Finding the strain along [001] under uniaxial stress that gives MnFe2Ni5Pt4 (P4mm) a target transverse strain

The aim of this search is to find the strain along [001] under uniaxial stress at which the transverse strain of MnFe2Ni5Pt4 (P4mm) reaches -0.5 %, within 0.1 %. Each run is a PBEsol calculation in VASP 6.6.1. Runs are available only at the following settings: -3, -1.5, +1.5 and +3 %.

The starting point is -1.5 %, and the result there is 0.5 %. The current result is too high. Since a crystal that is stretched in one direction usually shrinks across it, the next setting is chosen on the side that corrects this, which is +1.5 %. It gives -0.5 %. This result is within the tolerance, so the search ends here.